**Finding the biaxial strain in the (10-10) plane that gives Y2O3 (P-3m1) a chosen density**

The density of Y2O3 (P-3m1) is to be brought to 5.88 g/cm³, within 0.01 g/cm³, by a suitable choice of biaxial strain in the (10-10) plane. The calculations use LDA in CP2K. The choice is limited to -2, -1, 0, +1 and +2 %, since these are the only settings at which runs can be made.

The first run, at +2 %, gives 5.74 g/cm³. It is known that stretching a crystal usually lowers its density. As the value obtained so far is too low, the search moves to +1 %, and the result there is 5.79 g/cm³. A linear estimate from the last two results places the target near −0.8 %, so the next run is at −1 %, the closest setting. It gives 5.88 g/cm³. This is within the tolerance of the target, so the search ends after three runs.